To find the biaxial strain in the (001) plane at which HfTiNb2N4 (Pmm2) attains a density of 8.948 g/cm³, within 0.020 g/cm³, we performed a series of PET-MAD-S 1.6 calculations with UPET 0.3.1. Since runs are possible only at -1.5, -0.75, 0, +0.75 and +1.5 %, the answer is restricted to these values.

At 0 %, the initial run gives 9.048 g/cm³.

It is known that stretching a crystal usually lowers its density. As the current result was too high, this pointed to +1.5 % as the next setting, and the run there gave 8.899 g/cm³.

Drawing a straight line through the last two points suggests that the target is reached at roughly +1.01 %. At the nearest available setting, +0.75 %, the calculation yields 8.974 g/cm³.

The search closed without success. Of the two adjacent settings +0.75 % and +1.5 %, whose results enclose the target of 8.948 g/cm³, +0.75 % comes nearer with 8.974 g/cm³, but still lies outside the tolerance, as does the other. Interpolating linearly between them gives about +1.01 % for the target.

All calculations referred to in the preceding paragraphs are gathered in the table below, listed chronologically.

| strain (%) | density (g/cm³) |
|---|---|
| 0 | 9.048 |
| 1.5 | 8.899 |
| 0.75 | 8.974 |